Calculations with r2SCAN in VASP 6.6.1 are used to find, among 9 films that contain indium, a crystal whose surface energy equals 1.461 J/m² to within 0.050 J/m². Only one candidate is calculated at a time. The candidates are listed below together with their mean nearest-neighbour distance, taken from earlier calculations.

```
candidate       crystal structure    film  mean nearest-neighbour distance (Å)
AlInAs2(11-20)               P3m1   6.2 Å                                 2.49
Sc5InN6(100)                 C2/m   4.8 Å                                 2.21
AlGaInP3(010)                  Cm   5.9 Å                                 2.37
InAg3(10-10)                P-3m1   5.2 Å                                 2.82
GaInN2(11-20)                R-3m   4.7 Å                                 2.14
InN(110)              zinc blende  10.6 Å                                 2.13
In5As4P(11-20)                R3m   8.6 Å                                 2.60
InAgO2(10-10)                R-3m   5.7 Å                                 2.04
YSc2In3N6(100)               C2/m  13.9 Å                                 2.28
```

In earlier results for films that contain indium, the mean nearest-neighbour distance and the surface energy mostly change in opposite directions. This relation, limited to films that contain indium, served as a guide in the search.

The search is started with AlGaInP3(010), which gives 0.927 J/m². As the value falls short of the target, a candidate with a smaller mean nearest-neighbour distance is chosen, namely Sc5InN6(100) (2.21 Å), which yields 3.297 J/m². A straight line through the last two results places the target at a mean nearest-neighbour distance of about 2.33 Å. Of the remaining candidates, YSc2In3N6(100) (2.28 Å) comes closest and gives 1.255 J/m². The search was concluded without a match. The mean nearest-neighbour distance required to reach 1.461 J/m² was estimated from the preceding results and the guiding rule to lie between 2.21 Å and 2.28 Å, but none of the untried candidates has a value in that range. The nearest value, 1.255 J/m², was found for YSc2In3N6(100).